# Crystals that contain tantalum screened for a target volume per atom

The task is to find, among 11 crystals that contain tantalum, a crystal with a volume per atom of 11.22 Å³, within 0.40 Å³. Candidates are calculated one after another with PBE in VASP 6.6.1. The following table gives the known mean atomic mass of every candidate.

```
candidate,structure,mean atomic mass (u)
Ta3Mn2Ga6,Pmmn,97.4
Ta3MnGa2C,Fd-3m,107.0
HfTa3C4,Pm-3m,96.2
ZrTaSi2,Pmmm,82.1
ZrTa,P4/mmm,136.1
Ta2Cr3CN4,P3m1,58.6
TaVGe2,R-3m,94.3
LaTaN2O,Fmmm,72.8
Ta3NbSe10,P4mm,101.8
TaNbN2,C2/m,75.5
Ta4Co2WMo,P4/nmm,140.2
```

Since earlier results for crystals that contain tantalum show that a higher mean atomic mass mostly comes with a larger volume per atom, the candidates are chosen with this in mind. For Ta4Co2WMo, taken first, the result is 15.82 Å³. Too high. We move to a lower mean atomic mass and take ZrTa, whose mean atomic mass is 136.1 u. The result is 20.53 Å³. The result for ZrTa moved away from the target, against the rule of thumb, so the mean atomic mass is not all that counts. The search continues. Since the value lies above the target, Ta3MnGa2C follows, with its lower mean atomic mass of 107.0 u. It yields 14.11 Å³. According to a straight line through the last two points, the target lies at a mean atomic mass of about 93.9 u. The remaining candidate closest to this is TaVGe2 (94.3 u), giving 17.14 Å³. For TaVGe2, the value moved away from the target, contrary to the rule of thumb. Evidently the mean atomic mass does not decide the outcome alone, and the search goes on. Since the value lies above the target, TaNbN2 follows, with its lower mean atomic mass of 75.5 u. It yields 10.89 Å³. With this value the target of 11.22 Å³ is met within the tolerance, and this crystal is taken as the one sought.